Matching a required band gap among crystals of space group R3

The task is to find, among 17 crystals of space group R3, one with a band gap of 1.69 eV within 0.10 eV. Candidates are calculated one by one with TPSS in VASP. The geometries used here had been relaxed with PBEsol.

The mean atomic mass of each candidate is already known:

```
candidate,mean atomic mass (u)
Pd4Si3Ge,72.82
Co3PtSi4,60.53
TaNbAg2O6,58.56
Sc2AlGaS6,37.90
LiNb2HO6,28.98
LiNbO3,29.57
AlGaIn2O6,42.23
FeCo3Si4,43.12
TiFe2PbO6,46.28
FePt3Si4,94.18
SrSnSb,109.36
Li2TaSbO6,41.26
AlGa2InS6,47.36
Al3InO6,29.18
SrSiSb,79.16
FeRuBi2O6,67.09
Na2TaNbO6,41.58
```

Earlier results for crystals of space group R3 show that those with a higher mean atomic mass mostly have a smaller band gap. This guides the choice among the candidates.

Starting with FeCo3Si4, the result is 0.00 eV.

Since the value lies below the target, Al3InO6 is chosen next for its lower mean atomic mass of 29.18 u. It yields 3.80 eV.

By a linear estimate, the target lies at a mean atomic mass of about 36.92 u. The next candidate is Sc2AlGaS6, nearest at 37.90 u, with a result of 1.65 eV.

Its result meets the target of 1.69 eV within the tolerance, and the search among the crystals ends.